Looking through crystals that contain molybdenum for a given volume per atom

This entry records a search among 14 crystals that contain molybdenum for a volume per atom of 10.1 Å³, within 0.6 Å³. I run BEEF-vdW in VASP 6.6.1 for one candidate at a time. Below are the candidates with their known mean atomic mass.

```
candidate    structure  mean atomic mass (u)
MoC          NiAs type                  54.0
TaMoSi           P-62m                 101.7
RuMo2           I4/mmm                  97.7
HfMo2C3          P-3m1                  67.7
VMoSi4            Cmme                  43.2
Ni4Mo             I4/m                  66.1
TaMo2Te4Se2       P3m1                 115.7
CuPtMo2           Pmm2                 112.6
NbMoSi           P-62m                  72.3
WMo2Te4Se2        P3m1                 116.0
MoC            WC type                  54.0
PtRhMo2           Pmm2                 122.5
NiPtMo2           Pmm2                 111.4
Ni4WMo3S16          C2                  50.8
```

For crystals that contain molybdenum, earlier results suggest that the volume per atom is mostly larger when the mean atomic mass is higher. I pick the next candidate with this in mind.

1. For HfMo2C3, the first candidate, I get 11.1 Å³.
2. Too high, so I move to a lower mean atomic mass and pick Ni4Mo (66.1 u). The result is 11.8 Å³.
3. Ni4Mo did not behave as the rule of thumb predicts and moved the value away from the target. I conclude that the mean atomic mass is not everything and continue. To bring the value down I go to a lower mean atomic mass: MoC (WC type) at 54.0 u gives 10.4 Å³.

The result is close enough to 10.1 Å³, which makes this the crystal I was after.